The question here is which of 10 crystals of space group I4/mmm has a minimum optical phonon frequency of 185 cm⁻¹, within 4 cm⁻¹. The minimum optical phonon frequency is calculated with PBEsol in the unnamed plane-wave code, one candidate at a time. The table below lists the bulk modulus of each candidate, taken from earlier calculations.

```
candidate    bulk modulus (GPa)
YSc4N5                   198.94
Ca4P2O                    66.45
TaNb2                    190.85
ZrTiGe                   123.54
MoSn2                    137.88
HfTi2CN2                 273.30
Sc2FeGe2Sn4               82.21
AlFe7                    166.12
Cu2AgAu                  155.10
NiCu2Ru                  214.09
```

For crystals of space group I4/mmm, a higher bulk modulus mostly goes with a higher minimum optical phonon frequency, as earlier results show. We use this to choose among the candidates.

For NiCu2Ru, the first candidate, the result is 171 cm⁻¹. The result is too low. Following the rule of thumb, we pick HfTi2CN2, which has a higher bulk modulus of 273.30 GPa, and obtain 188 cm⁻¹. This is the crystal that was sought, so the search ends here.